### Searching crystals that contain niobium for a chosen maximum zone-centre phonon frequency without LO shift

The goal is a crystal with a maximum zone-centre phonon frequency without LO shift of 241.6 cm⁻¹, within 20.0 cm⁻¹, from a pool of 13 crystals that contain niobium. Calculations with PBEsol, run in VASP, check the candidates one by one. For each candidate, the table below gives its mean atomic mass, which is known beforehand.

| candidate | structure | mean atomic mass (u) |
|---|---|---|
| TiNb2CN2 | I4/mmm | 45.6 |
| BaNaHfNbO6 | F-43m | 52.8 |
| TiNbRu2 | Heusler | 85.7 |
| TaNbO5 | Pm | 50.6 |
| YNbO4 | I4_1/a | 41.0 |
| NbCoNiIr | Pmmm | 100.7 |
| NbAu2 | I4/mmm | 162.3 |
| Nb4Si2CN | P-3m1 | 56.7 |
| TiNbAl2 | Heusler | 48.7 |
| Ti2NbCN2 | I4/mmm | 38.1 |
| NbVMo2 | P2/m | 83.9 |
| NbSnC2 | P-4m2 | 58.9 |
| TaNbAs4 | Cm | 95.6 |

Among crystals that contain niobium, a higher mean atomic mass has mostly gone with a lower maximum zone-centre phonon frequency without LO shift in earlier results, and the search uses this to pick candidates.

First up is TaNbAs4, which gives 290.2 cm⁻¹. That is too high, so the next candidate should have a higher mean atomic mass: NbCoNiIr, at 100.7 u. It gives 254.9 cm⁻¹. This crystal meets the target, and the search stops here.